# Searching crystals of three elements for a target minimum direct gap

Target: a minimum direct gap of 0.963 eV, within 0.200 eV. The candidates are 13 crystals of three elements. Their minimum direct gap is calculated one by one with HSEsol in VASP. Relaxation of the structures was done first, with PBEsol. The mean atomic mass of every candidate is already known. It is listed below.

```
candidate	structure	mean atomic mass (u)
Si3Ge4Sn	Pmm2	61.7
In6TeO12	R-3	53.1
RbLaO2	R-3m	64.1
MgZnTe2	R3m	86.2
ScInO3	P6_3/mmc	41.6
Ga2SbP	P-4m2	73.0
Ti3SiGe4	P-43m	57.8
Ga3SbP2	I-4m2	65.5
GeSnO4	Cmmm	42.6
SiGeO4	Cmmm	27.5
SrZn2P2	P-3m1	56.1
SrZrO3	cubic perovskite	45.4
CsKF2	P4/mmm	52.5
```

Among crystals of three elements, a higher mean atomic mass mostly goes with a smaller minimum direct gap. Earlier results show this. The choice of candidate follows from it.

The search starts with ScInO3. The result is 3.838 eV.

Too high. The next pick is Si3Ge4Sn, whose mean atomic mass is higher, at 61.7 u. The result is 0.803 eV.

It matches the target of 0.963 eV. The search stops after two runs.